**Finding a target effective hole mass among crystals of space group I-42m**

Among 10 crystals of space group I-42m, I searched for one with an effective hole mass within 0.04 mₑ of 0.77 mₑ, calculating the candidates one at a time with PBEsol in VASP 6.6.1. For each candidate, the band gap is already known from earlier calculations. I collect these values in the following table.

```
candidate    band gap (eV)
Ga3InP4               1.33
Mg2InAgS4             1.63
Na2SrGeS4             2.47
RbYSn2O6              1.47
BaSrTa2N2O4           0.39
SrCaHf2O6             4.19
ZnBeSi2As4            0.41
Zn2AlAgTe4            1.06
AlGaAg2S4             0.98
NaAg2PS4              1.52
```

Among crystals of space group I-42m, earlier results show that those with a larger band gap mostly have a larger effective hole mass. I used this to guide the choice. I started with Ga3InP4, which gives 0.20 mₑ. The result lies below the target, so the next candidate was Na2SrGeS4, with a larger band gap of 2.47 eV. Its result is 1.23 mₑ. The linear estimate from the last two results is a band gap of about 1.96 eV. Among the remaining crystals, Mg2InAgS4 with 1.63 eV is nearest, and its result is 0.52 mₑ. I made three runs in total and did not find the crystal I was looking for. By the rule behind the search and the values obtained, its band gap should lie between 1.63 eV and 2.47 eV. None of the candidates left untried falls in that window. The nearest value came from Mg2InAgS4, with 0.52 mₑ.